Finding the biaxial strain in the (0001) plane that gives MnCo2Pd2 (R3m) a chosen strain normal to the plane

Calculations with PBEsol in VASP are used to answer one question: at which biaxial strain in the (0001) plane does MnCo2Pd2 (R3m) reach a strain normal to the plane of -1.611 %, within 0.200 %? Not every setting can be computed. The runs are limited to -2.4, -1.2, +1.2 and +2.4 %.

We start at -2.4 %. The result is 1.743 %. Here the result is too high. Since a crystal that is stretched in a plane usually gets thinner across it, we can tell where to look rather than guess. The next run uses +1.2 %, and it yields -0.849 %. A straight line through the last two runs reaches the target at about +2.3 %. The nearest available setting is +2.4 %, which gives -1.686 %. The result lies within the tolerance, so no further runs are needed.